At which strain along [111] under uniaxial stress does SrS (rock salt) reach a volume per atom of 26.06 Å³, within 0.02 Å³? This is determined by calculations with LDA in GPAW. The data set contains runs at 0, +1.2, +2.4 and +3.6 % and at no other settings.

Starting value: 25.92 Å³ at +1.2 %. +2.4 % is chosen next. The value so far is too low, and stretching a crystal usually gives it more volume. The run with +2.4 % gives 26.05 Å³. This value meets the target within the tolerance, and the search is finished after two runs.